This search looks for the biaxial strain in the (001) plane at which the Fermi velocity of Nb (bcc) comes to 5.603 ×10⁵ m/s, to within 0.010 ×10⁵ m/s. PBEsol calculations, run in Quantum ESPRESSO 7.5. We can compute at -1, 0, +1 and +2 %, and at no setting in between.

First run at 0 % gives 5.696 ×10⁵ m/s. Too high, and the direction is not yet known. Second run at +2 %: 5.477 ×10⁵ m/s.

A straight line through the last two runs reaches the target near +0.8 %. Nearest available setting +1 % gives 5.601 ×10⁵ m/s. The target is met within tolerance after three runs. No further runs.